Tuning the density of GdSn3 (Cu3Au type) by adjusting the biaxial strain in the (001) plane

We want to find the biaxial strain in the (001) plane at which GdSn3 (Cu3Au type) has a density of 8.131 g/cm³, allowing a tolerance of 0.010 g/cm³. The calculations use r2SCAN in VASP. The calculations are restricted to the following settings: -2, -1, 0, +1 and +2 %.

We begin at 0 %, which yields 8.206 g/cm³. With the value too high, the choice of the next setting follows from the fact that stretching a crystal usually lowers its density. Accordingly, +1 % is tried next, and it yields 8.169 g/cm³.

From a straight line through the latest two values, the target falls at roughly +2.0 %. Running the nearest setting, +2 %, gives 8.108 g/cm³. The target of 8.131 g/cm³ lies between the results for +1 % and +2 %. These are neighbouring settings, and neither is within the tolerance, so the search stops without a match. Of the two, +2 % is closer, at 8.108 g/cm³. Drawing a straight line between the results, the target would be reached at about +1.6 %.